### Identifying one of the crystals of space group Pm-3m with a specified volume per atom

Target for this search: a volume per atom of 11.56 Å³, within 0.70 Å³, among 9 crystals of space group Pm-3m. The candidates are calculated one by one with PBE in the unnamed code. The following table gives the known mean atomic mass of each candidate.

| candidate | mean atomic mass (u) |
|---|---|
| TiNi3C | 47.19 |
| GeSn3O | 88.95 |
| AlFe4 | 50.07 |
| Sc4Ta | 72.15 |
| Mn | 54.94 |
| Ba3N2 | 88.00 |
| Mo3P4 | 58.82 |
| La3Al4As | 74.95 |
| In2As3 | 90.88 |

The choice is guided by a trend seen in earlier results for crystals of space group Pm-3m: where the mean atomic mass is higher, the volume per atom is mostly larger as well.

1. The first calculation, for Mo3P4, yielded 16.04 Å³.
2. As the value is too high, the search moved to a lower mean atomic mass, choosing AlFe4 (50.07 u). The calculation gave 15.71 Å³.
3. The value lies above the target. The next calculation was for TiNi3C, which has a lower mean atomic mass (47.19 u), and the result was 11.11 Å³.

TiNi3C gives 11.11 Å³, which satisfies the target of 11.56 Å³. This concludes the search, which required three runs.